**Locating a target in-plane stress for Li2MnF4 (Cmmm) by scanning the biaxial strain in the (001) plane**

For Li2MnF4 (Cmmm), the biaxial strain in the (001) plane giving an in-plane stress of −1.7 GPa within 0.2 GPa is sought through PBEsol calculations in VASP. We considered exclusively the values -2, -1, +1 and +2 %.

We start at +2 % and obtain 1.8 GPa. The value so far is too high. Since more stretching needs more tensile stress, the next run uses −1 % and gives −0.9 GPa. The linear estimate from the last two runs is about −1.9 %. At −2 %, nearest to it, the result is −1.8 GPa. Agreement with the target of −1.7 GPa is within the tolerance, which concludes the search after three runs.